Question: which biaxial strain in the (001) plane brings the mean nearest-neighbour distance of TiTaW6 (Pmmm) to 2.722 Å, within 0.001 Å? We use PBEsol calculations in GPAW 26.7.0 to find out. Only the settings -0.8, 0, +0.8 and +1.6 % can be used for the runs.

First we calculate at 0 %. This gives 2.730 Å.

The value so far is too high. Since stretching a crystal usually moves its atoms apart, we move to -0.8 %. It gives 2.722 Å.

This is close enough to 2.722 Å. We stop after two runs.